We look for a crystal with a volume per atom of 9.4 Å³, give or take 0.7 Å³, among 15 crystals of three elements. Each candidate is calculated in turn with PBE in VASP 6.6.1.

Below are the candidates together with their known mean atomic mass.

| candidate | structure | mean atomic mass (u) |
|---|---|---|
| La2InCu | P4/mmm | 114.05 |
| Cr3Ga4Ni9 | Pm-3m | 60.19 |
| PbTiO3 | P4/mbm | 60.61 |
| TiTaCu2 | P-6m2 | 88.98 |
| In2Fe21B6 | Fm-3m | 50.59 |
| ZrRuN2 | R-3m | 55.08 |
| Cs6Cl4O | R-3c | 86.84 |
| Si3Sn2C5 | Cm | 38.17 |
| V2BC | P4/mmm | 31.18 |
| NdCo9Ge2 | I4_1/amd | 68.32 |
| LaAuGe | P6_3mc | 136.17 |
| Co6Sn4C | P6_3/mmc | 76.40 |
| Ca3Mn2Ga2 | Pbcm | 52.79 |
| LaIr2Si2 | P4/nmm | 115.90 |
| HfCO4 | Cc | 42.42 |

For crystals of three elements, earlier calculations show that the volume per atom is mostly larger where the mean atomic mass is higher. We made use of this trend when choosing candidates.

The first candidate is Cs6Cl4O, and its volume per atom comes out as 41.0 Å³. To bring the value down, we take V2BC, which has a lower mean atomic mass (31.18 u). This gives 9.4 Å³. Since this crystal meets the target, we stop here.